Search over 11 crystals of space group R-3m for a minimum direct gap of 5.1 eV, within 0.1 eV. One LDA (VWN) calculation per candidate, run in FLEUR. Geometry relaxation was done separately, with rev-vdW-DF2.

Candidates with their known mean atomic mass:

```
candidate  mean atomic mass (u)
GeI2                        109
Sc2SnTe4                    103
HfCdCl6                      63
MgCl2                        32
SnPbBr4                     108
Pb2SeS                      131
SnPbCl4                      78
PbBr2                       122
Tl2O                        142
CdBr2                        91
La2GeI2                     121
```

The choice of candidates follows a trend seen earlier for crystals of space group R-3m. Those with a higher mean atomic mass mostly have a smaller minimum direct gap. First candidate: SnPbCl4, minimum direct gap 2.5 eV. Too low. MgCl2, whose mean atomic mass is 32 u, is lower in mean atomic mass and gives 5.1 eV. This crystal matches the target within the tolerance, which ends the search after two runs.